A computational search of bismuth-doped crystals for a specified change in volume per atom

The change in volume per atom is to be calculated, candidate by candidate, for 8 bismuth-doped crystals until one matches 5.755 % within 0.200 %. All runs use PBE in the unnamed code. Previous calculations provide the following values of distance to the site's neighbours for the candidates:

```
candidate	crystal structure	defect	mean distance to neighbours (Å)
Mg2ZnCdO4	Amm2	Bi-doped, cell of 32 atoms	2.25
ZrHfGe2O8	I-4	Bi-doped, cell of 24 atoms	2.12
GeSnO4	Cmmm	Bi-doped, cell of 24 atoms	2.19
SiGe2Sn3N8	Pm	Bi-doped, cell of 42 atoms	2.20
HgS	P3_221	Bi-doped, cell of 24 atoms	2.77
TiMn2SnO6	R3	Bi-doped, cell of 40 atoms	2.34
ZnSnO3	C2/m	Bi-doped, cell of 30 atoms	2.28
Sb4Te4SeS	P1	Bi-doped, cell of 30 atoms	3.06
```

Among bismuth-doped crystals, previous calculations indicate that those with a larger distance to the site's neighbours tend to have a smaller change in volume per atom. The search uses this trend.

First, Bi-doped HgS is calculated, yielding 4.069 %. To raise the result, the search moves to a smaller distance to the site's neighbours with Bi-doped TiMn2SnO6 (2.34 Å), which gives 2.844 %. Bi-doped TiMn2SnO6 departs from the rule of thumb, as its result lies further from the target. Factors beyond distance to the site's neighbours play a role. Since the value lies below the target, we choose Bi-doped ZrHfGe2O8, a crystal with a smaller distance to the site's neighbours (2.12 Å). It returns 5.698 %. This crystal meets the target of 5.755 % within the tolerance, so the search stops here.